Finding the thickness of a film with (001) faces at which NbGe2 (I4/mmm) reaches a target mean nearest-neighbour distance

Sought: the thickness of a film with (001) faces that brings the mean nearest-neighbour distance of NbGe2 (I4/mmm) to 2.7020 Å, within 0.0040 Å. Each run uses PBE in CP2K 2026.2. The choice is limited to 4.2, 8.5, 12.7 and 17 Å, since calculations are possible at these settings and at no others.

The search begins at 17 Å, with a result of 2.7218 Å. The opening run, at the extreme setting, gave a value above the target. That leaves settings on a single side, and 8.5 Å came next, with a result of 2.6656 Å. The results at 8.5 Å and 17 Å bracket the target. A run at 12.7 Å gives 2.7010 Å. This is within the tolerance. The search is complete after three runs.